For Cu2HgSiS4 (I-42m), the aim is to find the pressure at which the mean nearest-neighbour distance comes to 2.1873 Å within 0.0030 Å. Calculations with OFR2, carried out in VASP, settle the matter. Only the settings 0, 2, 4, 6 and 8 GPa are open to calculation, which means that the value in question has to be located within this fixed set.

Starting at 0 GPa, one obtains 2.2361 Å. It is known that pressure usually brings the atoms closer together. With the current value too high, this fixes the side on which the search must continue, and the run with 2 GPa returned 2.2214 Å. The last two runs, joined by a straight line, suggest that the target is reached at about 6.6 GPa. We therefore take 6 GPa, the nearest setting, and obtain 2.1965 Å. On a linear estimate based on the last two runs the target lies at roughly 7.5 GPa. Of the settings available, 8 GPa comes closest, and there the result is 2.1856 Å. This lies within the tolerance, and the search ends here.

A complete record of the runs, listed in the order of their execution, is given in the table below.

| pressure (GPa) | mean nearest-neighbour distance (Å) |
|---|---|
| 0 | 2.2361 |
| 2 | 2.2214 |
| 6 | 2.1965 |
| 8 | 2.1856 |